Search among 13 crystals that contain lead for a band gap of 1.81 eV, within 0.10 eV. Each band gap is calculated separately, with SCAN in VASP.

From earlier calculations, the formation energy is known for every candidate. It is listed below.

```json
[
  {"candidate": "Ag2PbAsI", "structure": "P3m1", "formation energy (eV/atom)": -0.1532},
  {"candidate": "GeSn2Pb3", "structure": "P3m1", "formation energy (eV/atom)": 0.1059},
  {"candidate": "Cs2Pb2I5Br", "structure": "I4/mmm", "formation energy (eV/atom)": -1.3157},
  {"candidate": "Cs2Pb2IBr5", "structure": "I4/mmm", "formation energy (eV/atom)": -1.5102},
  {"candidate": "SiSn2Pb5", "structure": "R3m", "formation energy (eV/atom)": 0.1752},
  {"candidate": "GaPb", "structure": "I-4m2", "formation energy (eV/atom)": 0.1814},
  {"candidate": "ZrTiPb2O6", "structure": "Pmm2", "formation energy (eV/atom)": -2.6544},
  {"candidate": "Al2SnPbO6", "structure": "P4/mmm", "formation energy (eV/atom)": -2.1257},
  {"candidate": "PbC3", "structure": "P-4m2", "formation energy (eV/atom)": 1.6300},
  {"candidate": "SnPb3Te3Se", "structure": "P4/mmm", "formation energy (eV/atom)": -0.3911},
  {"candidate": "Ta2PbBi2O9", "structure": "I4/mmm", "formation energy (eV/atom)": -2.2342},
  {"candidate": "ZrPbSeO2", "structure": "P4/mmm", "formation energy (eV/atom)": -2.0489},
  {"candidate": "SrNiWPbO6", "structure": "F-43m", "formation energy (eV/atom)": -2.2135}
]
```

For crystals that contain lead, a higher formation energy mostly goes with a smaller band gap. We use this to pick the next candidate.

The first candidate is Cs2Pb2I5Br. Its band gap comes out at 1.56 eV.

The value falls short. The choice moves to a lower formation energy: Cs2Pb2IBr5, at -1.5102 eV/atom. It gives 1.74 eV.

The result is within the tolerance. The search ends with this crystal.